Finding the share of Sc replaced by Al that gives Sc3BiO6 (R3) a target elastic constant C33

The aim was an elastic constant C33 of 216.99 GPa for Sc3BiO6 (R3), to within 6.00 GPa, by adjusting the share of Sc replaced by Al. The calculations used PBEsol in VASP 6.6.1. No settings other than 0, 33.3, 66.7 and 100 % can be used for the runs.

At 100 %, the calculation gives 313.55 GPa. An extreme setting was used first, and the value it produced is too high. The remaining options are all on one side, so the next run is at 66.7 %, with the result 243.06 GPa. Going further in the same direction, at 33.3 %, the result was 217.42 GPa. With the result inside the tolerance, the search stops at this point.